To find the shear strain between [110] and [001] at which ZnTe (zinc blende) has a band gap of 1.44 eV (within 0.01 eV), I did a series of r2SCAN+SOC runs with VASP 6.6.1. The structures had already been relaxed with HSE06 before any of these calculations. I should mention that I'm limited to 0, +1.2, +2.4 and +3.6 %, and runs at any other setting aren't possible.

To begin with I did a run at +2.4 % and got 1.39 eV.

Since the result is below the target and one run says nothing about the direction, I ran a second calculation at 0 %, which came to 1.44 eV.

That falls within the tolerance, so no further runs were needed.